Target: a band gap of 1.89 eV, tolerance 0.10 eV, among 12 crystals that contain lead. The calculations use WC in SIESTA and treat one candidate at a time. Structure relaxation precedes these calculations and uses r2SCAN.

Already known for each candidate is the mean atomic mass, listed here:

| candidate | structure | mean atomic mass (u) |
|---|---|---|
| NbPb2SbO6 | Pmm2 | 72.5 |
| LaNbPb2O6 | Pmm2 | 74.2 |
| Mg4PbSe2S3 | I4mm | 55.9 |
| Hg4PbSe2S3 | I4mm | 126.4 |
| BaTa2PbO6 | P4/mmm | 80.2 |
| CaHf2PbO6 | I-42m | 70.0 |
| CaTi2PbO6 | I-42m | 43.9 |
| Cd4PbSe2S3 | I4mm | 91.1 |
| NbAlPb2O6 | Pmm2 | 63.0 |
| NbRhPb | half-Heusler | 134.3 |
| CaZr2PbO6 | I-42m | 52.6 |
| SiSn2PbO8 | P2 | 50.1 |

In crystals that contain lead, a higher mean atomic mass usually comes with a smaller band gap, according to earlier results. The search relies on this. The candidate Cd4PbSe2S3 goes first and gives 0.00 eV. The value is too low. Next comes CaTi2PbO6, with a lower mean atomic mass of 43.9 u, and it gives 1.88 eV. This crystal is the one the search looks for, and the search ends after two runs.